My aim was to find the biaxial strain in the (11-20) plane for which the mean nearest-neighbour distance of SiGe6Sn5 (P3m1) comes to 2.492 Å with an accuracy of 0.002 Å. I did this with MS2 in VASP 6.6.1. Only -3, -2, -1 and 0 % could be used as settings in my runs.

The first calculation was at 0 %, and the result was 2.534 Å. The value so far was too high. Since stretching a crystal usually moves its atoms apart, I moved to −2 %, which gave 2.505 Å.

I drew a straight line through my last two results, which crosses the target near −2.9 %. The nearest setting available was −3 %, giving 2.493 Å. Since this lies within the tolerance, I took it as the final result and stopped.